# Finding the crystal among crystals that contain zirconium with the wanted longitudinal speed of sound

Which of these 15 crystals that contain zirconium has a longitudinal speed of sound of 5.71 km/s, within 0.10 km/s? We calculate the longitudinal speed of sound one candidate at a time with PBE in VASP. From previous calculations we know the volume per atom for every candidate. Here they are:

| candidate | structure | volume per atom (Å³) |
|---|---|---|
| Sr2ZrTiO6 | Fm-3m | 13.34 |
| KLaZr2O6 | Fm-3m | 14.44 |
| Zr2HfN3 | Immm | 11.98 |
| ZrNbN2 | P4/mmm | 11.45 |
| NaZr2BiO6 | C2/m | 17.24 |
| ZrRu | CsCl type | 17.48 |
| BaZr2PbO6 | P4/mmm | 14.94 |
| Ba2ZrNbO6 | Fm-3m | 14.53 |
| ZrC | rock salt | 13.06 |
| SrZr2SnO6 | P4/mmm | 14.54 |
| ZrHfPb2O6 | Cm | 14.83 |
| PbZrO3 | cubic perovskite | 14.68 |
| ZrSiTe | P4/nmm | 23.11 |
| Zr3GeO8 | Pmmm | 12.36 |
| Zr2CuOs | P4/mmm | 17.65 |

We lean on earlier results for crystals that contain zirconium, in which a larger volume per atom mostly goes together with a lower longitudinal speed of sound.

We began with ZrNbN2, whose longitudinal speed of sound comes out at 7.77 km/s. That is too high, so we moved to a crystal with a larger volume per atom: BaZr2PbO6, at 14.94 Å³. It gives 6.16 km/s. The value is too high, so we went for ZrRu, which has a larger volume per atom of 17.48 Å³. It gives 5.63 km/s. This crystal meets the target of 5.71 km/s, which completes the search.